The task is to find the pressure at which the Fermi velocity of Co (fcc) reaches 3.751 ×10⁵ m/s, within 0.009 ×10⁵ m/s. Each run is a PBE calculation in VASP. Calculations can be performed at 0, 5, 10 and 20 GPa only.

At 0 GPa, the first run yields 3.674 ×10⁵ m/s. With the first run at an end of the range and its value too low, only one direction is left to explore. The workflow continues with 10 GPa: 3.770 ×10⁵ m/s.

Since the runs at 0 GPa and 10 GPa bracket the target, the next run is placed at 5 GPa. The result is 3.725 ×10⁵ m/s. Between 5 GPa and 10 GPa the result passes the target of 3.751 ×10⁵ m/s, but both values stay outside the tolerance and no further setting is available. The best result is 3.770 ×10⁵ m/s, at 10 GPa. A straight line through the two results reaches the target at about 7.9 GPa.